At what strain along [001] under uniaxial stress does the mean nearest-neighbour distance of AlGa2InP4 (Pm) reach 2.4097 Å, within 0.0010 Å? Calculations with PBE in VASP 6.6.1 answer this. Runs are possible only at -2, -1, 0, +1 and +2 %.

A first calculation at 0 % gives 2.4015 Å. Current value: too low. Because stretching a crystal usually moves its atoms apart, we move to +2 %. Result: 2.4094 Å. The target is 2.4097 Å, and this result lies within the tolerance. We stop here.